**Searching among crystals that contain zirconium for a crystal with a chosen maximum zone-centre phonon frequency without LO shift**

This search looks among 14 crystals that contain zirconium for a maximum zone-centre phonon frequency without LO shift of 244.3 cm⁻¹ within 20.0 cm⁻¹. Each candidate is calculated in turn with PET-OMat-S in UPET. From earlier calculations, mean nearest-neighbour distance is already known for each candidate:

\begin{tabular}{lr}
\hline
candidate & mean nearest-neighbour distance (Å) \\
\hline
ZrTi7N4 (Cm) & 2.092 \\
Zr2HfSiO8 (P-4m2) & 1.987 \\
ScZr2V (Pmm2) & 3.012 \\
Zr3Ta3Sb2 (Pmm2) & 2.788 \\
ZrIn (CsCl type) & 3.079 \\
YZrPt4 (F-43m) & 2.841 \\
ZrHfInC (P-6m2) & 2.505 \\
CaZrCo10 (P6/mmm) & 2.476 \\
Zr3Ta3C4 (P3m1) & 2.219 \\
ZrV3O8 (P-4m2) & 1.958 \\
SrZrAl8 (C2/m) & 2.752 \\
Zr2TaMoC4 (C2/m) & 2.254 \\
ZrHf3 (P-6m2) & 3.135 \\
ZrHfMoN3 (P-3m1) & 2.221 \\
\hline
\end{tabular}

For crystals that contain zirconium, earlier results indicate that maximum zone-centre phonon frequency without LO shift mostly falls where mean nearest-neighbour distance is larger. The search uses this to pick candidates.

1. For the first candidate, ZrTi7N4, the maximum zone-centre phonon frequency without LO shift comes out at 627.2 cm⁻¹.
2. Too high. Next is YZrPt4, whose mean nearest-neighbour distance of 2.841 Å is larger, with a result of 241.1 cm⁻¹.

Being within the tolerance, this crystal concludes the search.